At which strain along [100] under uniaxial stress does the uniaxial stress of Cu2ZnSnSe4 (I-42m) come to 0.649 GPa, within 0.060 GPa? Calculations with PBE, performed in VASP, are used to answer this. Calculations are available only at the following settings: -1.6, -0.8, +0.8 and +1.6 %.

The starting point is -0.8 %. The result there is -0.313 GPa.

With the result too low, the next setting is chosen on the side indicated by physics: more stretching needs more tensile stress. The run at +1.6 % returns 0.660 GPa. The result agrees with the target of 0.649 GPa within the tolerance, so no further runs are needed.